Looking through films that contain oxygen for the right ionisation energy

We had 12 films that contain oxygen and wanted one with an ionisation energy of 3.98 eV, give or take 0.20 eV. Each candidate took its own PBE calculation in Quantum ESPRESSO, one after the other. Earlier calculations had already given us the band gap of all the candidates. They are listed here.

| candidate | crystal structure | film | band gap (eV) |
|---|---|---|---|
| TiGeO4(100) | P-42_1m | 4.6 Å | 2.943 |
| SnO2(0001) | P3_121 | 12.8 Å | 1.443 |
| Li2CrO3(001) | C2/c | 9.3 Å | 0.513 |
| In2Ge2O7(110) | C2/m | 10.6 Å | 1.508 |
| K4I2O(100) | I4/mmm | 5.4 Å | 1.362 |
| BiVO4(001) | I4_1/a | 5.9 Å | 2.645 |
| MgCd3O4(010) | Cm | 8.9 Å | 0.958 |
| ScAlO3(001) | Pnma | 9.9 Å | 3.525 |
| BaSeO4(100) | Pnma | 4.6 Å | 3.976 |
| KLaPdO3(100) | C2/m | 13.0 Å | 0.334 |
| SrO(001) | rock salt | 10.4 Å | 2.390 |
| Cu3AuSO(11-20) | R3m | 9.8 Å | 0.801 |

Among films that contain oxygen, earlier results showed a larger band gap mostly going with a higher ionisation energy, and that guided which candidate we picked.

The search began with TiGeO4(100), at 8.13 eV. With the result above the target, we chose KLaPdO3(100), which had a smaller band gap at 0.334 eV, and got 2.88 eV. The linear estimate from the last two results gave a band gap of about 0.881 eV for the target. Nearest among the rest was MgCd3O4(010), at 0.958 eV, with a result of 5.75 eV. From the last two results, a straight line gave about 0.573 eV as the band gap to aim for. Among the remaining crystals Li2CrO3(001) was closest, at 0.513 eV, and it gave 3.91 eV. This was the crystal we wanted, so we stopped there.